## ScGaO3 (R3c): the pressure required for a prescribed mean nearest-neighbour distance

For ScGaO3 (R3c), we searched for the pressure yielding a mean nearest-neighbour distance of 1.960 Å within 0.001 Å, with each run calculated at the PBEsol level in CP2K 2026.2. Runs can be carried out only at 0, 2.5, 5, 7.5 and 10 GPa, with no intermediate settings.

The search starts at 0 GPa with a result of 1.967 Å. So far the value is too high. It is known that pressure usually brings the atoms closer together, and the search therefore continues with 5 GPa, for which we obtain 1.953 Å. The linear estimate based on the last two runs is about 2.5 GPa, and the closest setting that can be used, 2.5 GPa, gives 1.960 Å. This agrees with the target of 1.960 Å within the tolerance, and the search therefore ends here.